## Target band gap: a search among crystals of space group Cm

Which of the 11 crystals of space group Cm has a band gap of 1.2 eV, to within 0.1 eV? The band gap is calculated for one candidate at a time with rSCAN in GPAW. Before these calculations, all structures had been relaxed with PBEsol.

The mean atomic mass of each candidate is already known and is listed below.

```
candidate   mean atomic mass (u)
GaIn2As2P                   80.0
ScGa3O6                     35.0
NaLiSi4N6                   18.9
Al3Ga2InP6                  43.4
In6SbAs5                    98.8
Al2GaIn3N6                  46.0
AlGa3SbAs3                  72.8
Ge4As2IBr                   80.9
LuGa2InO6                   52.5
AlGaIn2O6                   42.2
Ga3In3AsP5                  65.3
```

Earlier results for crystals of space group Cm show that those with a higher mean atomic mass mostly have a smaller band gap, and this guides the choice of the next candidate. The first candidate is Ge4As2IBr, with a calculated band gap of 0.0 eV. Since the value is too low, Ga3In3AsP5 is tried next because of its lower mean atomic mass of 65.3 u. Its result is 1.0 eV. The last result is short of the target, so the search moves to Al2GaIn3N6, which has a lower mean atomic mass (46.0 u). It returns 1.2 eV. The value is close enough to 1.2 eV, so this is the crystal required.